# Screening crystals that contain osmium by density

Which of 10 crystals that contain osmium has a density of 9.4 g/cm³, within 0.3 g/cm³? We calculate the density candidate by candidate with MACE-MPA-0 in MACE 0.3.16.

The candidates and their known mean atomic mass are:

```
candidate	mean atomic mass (u)
CaOsO3 (I4/mcm)	56
HfOs2 (P6_3/mmc)	186
LaOs4P12 (Im-3)	75
OsTeSe (Pmn2_1)	132
SrMgOsO4 (I4mm)	52
LiOsSn2O6 (Fm-3m)	53
HoOs2Ge2 (I4/mmm)	138
Na4OsSN2 (P4/mmm)	43
CoNiOsSi6 (P3m1)	53
MgOsO3 (R-3c)	53
```

For crystals that contain osmium, earlier results link a higher mean atomic mass with a higher density in most cases. The next choice relies on this. We begin with HoOs2Ge2 and find 12.7 g/cm³. This is too high, so we take a crystal with a lower mean atomic mass next: LaOs4P12, whose mean atomic mass is 75 u. It gives 7.9 g/cm³. Too low. Next comes OsTeSe, with a higher mean atomic mass of 132 u. We obtain 10.4 g/cm³. The search ends here without a match. The results so far and the search rule place the wanted mean atomic mass between 75 u and 132 u, but none of the untried candidates falls in that range. The closest value comes from OsTeSe, at 10.4 g/cm³.